This section follows a search through 9 crystals of space group P6_3/mmc that contain oxygen for a minimum direct gap of 3.7 eV, with a tolerance of 0.1 eV, where each candidate was calculated in turn with G0W0@PBE in VASP. Before these calculations, all structures were relaxed with PBEsol. For every candidate, the table below gives the mean atomic mass, which was known beforehand.

| candidate | mean atomic mass (u) |
|---|---|
| ScAuO2 | 68.48 |
| AlInO3 | 37.96 |
| CoAgO2 | 49.70 |
| AlAgO2 | 41.71 |
| InAgO2 | 63.67 |
| YCuO2 | 46.11 |
| GaAgO2 | 52.40 |
| LiO | 11.47 |
| YAgO2 | 57.19 |

The choice of candidates was guided by a trend seen earlier for crystals of space group P6_3/mmc that contain oxygen: where the mean atomic mass is higher, the minimum direct gap is mostly smaller.

Starting with AlInO3, the calculation yields 4.4 eV.

Being too high, the result leads to YCuO2, a candidate with a higher mean atomic mass of 46.11 u. Its calculation gives 3.7 eV.

This is the crystal the search was looking for, so no further candidates were examined.